At what biaxial strain in the (100) plane does TiCu (P4/nmm) reach a volume per atom of 14.89 Å³, to within 0.01 Å³? Calculations with EAM in LAMMPS can settle this. The choice is limited to -1.2, 0, +1.2 and +2.4 %, so any answer has to be one of those.

The first run, at −1.2 %, gives 14.81 Å³. At this point the result is too low. The physics helps here: stretching a crystal usually gives it more volume. So +1.2 % is the sensible next step, and it returns 14.89 Å³. That meets the target within the tolerance, and the search ends here.